The pressure required for a given change in volume per atom of FePdAs2Se2 (P2_1)

The question considered here is at which pressure the change in volume per atom of FePdAs2Se2 (P2_1) reaches -3.33 %, to within 0.20 %. It is answered by calculations with LDA in SIESTA. Calculations can be performed only at the following settings: 2.5, 5, 7.5 and 10 GPa.

A first calculation at 7.5 GPa yields -4.78 %.

Being too low, this value calls for a second run, since the direction of change cannot be inferred from one result. At 5 GPa the value is -3.33 %.

The deviation from the target is within the tolerance, and the search ends here.